The aim is to find, among 10 point defects in crystals that contain phosphorus, one with a maximum gap near the Fermi level of 1.535 eV, within 0.050 eV. Candidates are calculated one after the other with LDA in Quantum ESPRESSO. Each candidate has a distance to the site's neighbours from earlier calculations. These are listed below.

```
candidate   crystal structure                                                              defect  mean distance to neighbours (Å)
Al4Ga2As5P               P3m1                                          Si-doped, cell of 36 atoms                             2.39
Al2In2As3P                 Pm                                                            12.5% Pb                             2.73
Al2AsP                  P-4m2                                           S-doped, cell of 32 atoms                             2.42
Ga6As5P                  P3m1                                          Hg-doped, cell of 36 atoms                             2.52
GaIn5P6                    Pm                                          Cd-doped, cell of 24 atoms                             2.49
GaIn2AsP2                P3m1                                          Zn-doped, cell of 24 atoms                             2.41
SbPO5                    C2/c                                           F-doped, cell of 28 atoms                             1.58
Ga5As3P2                I-4m2                                          Si-doped, cell of 30 atoms                             2.37
Ga5As4P                   I-4                                          Si-doped, cell of 30 atoms                             2.38
Li2ZnCdP2                 R3m  Pd-doped, +2% biaxial strain in the (0001) plane, cell of 24 atoms                             2.47
```

Earlier results for point defects in crystals that contain phosphorus show that those with a larger distance to the site's neighbours mostly have a smaller maximum gap near the Fermi level. This guides the choice of candidates.

The calculation for Si-doped Ga5As4P comes first and yields 0.676 eV. Too low. A crystal with a smaller distance to the site's neighbours is chosen, F-doped SbPO5 (1.58 Å), and gives 1.998 eV. This is too high, so the next candidate has a larger distance to the site's neighbours: Si-doped Ga5As3P2, with 2.37 Å. It gives 0.923 eV. After three runs, the search stops without a result. The target was 1.535 eV. The results and the search rule place the distance to the site's neighbours of the wanted crystal between 1.58 Å and 2.37 Å, and none of the remaining candidates has a distance to the site's neighbours in this interval. The nearest value came from F-doped SbPO5, at 1.998 eV.